This section searches 12 crystals of space group Pm for a minimum direct gap of 0.830 eV, with a tolerance of 0.040 eV. The minimum direct gap is calculated for each candidate in turn, with GLLB-SC in GPAW 26.7.0. Before these calculations, the structures were relaxed with a different method, r2SCAN+D3(BJ). The table below gives the mean atomic mass of every candidate, which is known in advance.

| candidate | mean atomic mass (u) |
|---|---|
| W3MoTe2S6 | 91 |
| WTeSe | 130 |
| Bi3SbTe6 | 151 |
| Mo4Te6SeS | 105 |
| HfPtSe2S2 | 99 |
| WMo3Se2S6 | 68 |
| Mo4Se7S | 81 |
| BiSb3Te6 | 134 |
| Ga4Te3Se | 93 |
| Hf2Se3S | 104 |
| Al2Ga6Te3Se3S2 | 72 |
| SnSeS | 77 |

In earlier results for crystals of space group Pm, mean atomic mass and minimum direct gap have mostly moved in opposite directions, a higher mean atomic mass going with a smaller minimum direct gap. This helps decide which candidate to try. For the first candidate, Ga4Te3Se, the result is 1.075 eV. Too high, so Mo4Te6SeS is tried next, with a higher mean atomic mass of 105 u. Its result is 0.821 eV. That matches the target of 0.830 eV, and the search stops with this crystal.